The goal is a density of 17.44 g/cm³ for Au (bcc), within 0.40 g/cm³. We vary the share of Au replaced by Pd and calculate each setting with EAM in LAMMPS. Only 0, 25, 50, 75 and 100 % are available as settings for the runs.

We begin with 0 %, which gives 18.96 g/cm³.
We begin at the edge of the range and get a value that is too high. This leaves one direction open, so we continue with 25 % and obtain 17.39 g/cm³.
This lies within the tolerance, so the search stops here after two runs.